### Search among crystals of two elements for a target volume per atom

Search over 14 crystals of two elements for a volume per atom of 11.64 Å³, to within 0.90 Å³. Calculations: PET-OMat-S+D3(BJ) in UPET 0.3.1, one crystal at a time. Known mean atomic mass for all candidates:

| candidate | structure | mean atomic mass (u) |
|---|---|---|
| InTe | R-3m | 121 |
| HgSe | zinc blende | 140 |
| CaS | P6_3/mmc | 36 |
| PBr3 | P6_3 | 68 |
| ZnO | R3m | 41 |
| AlN | NiAs type | 20 |
| HfCl4 | C2/c | 64 |
| As2Se3 | R-3m | 77 |
| InSe | P6_3/mmc | 97 |
| CdS | NiAs type | 72 |
| CaH2 | Pnma | 14 |
| BaCl2 | Pnma | 69 |
| SiGe3 | P3m1 | 61 |
| BeSe | NiAs type | 44 |

For crystals of two elements, a higher mean atomic mass has mostly gone with a larger volume per atom in earlier results. This guides the choice here.

The first crystal calculated is HfCl4, giving 27.19 Å³.

Since the last result is too high, tried CaH2 (a lower mean atomic mass, 14 u) and got 11.34 Å³.

Match found: this is the crystal that was looked for. Search closed.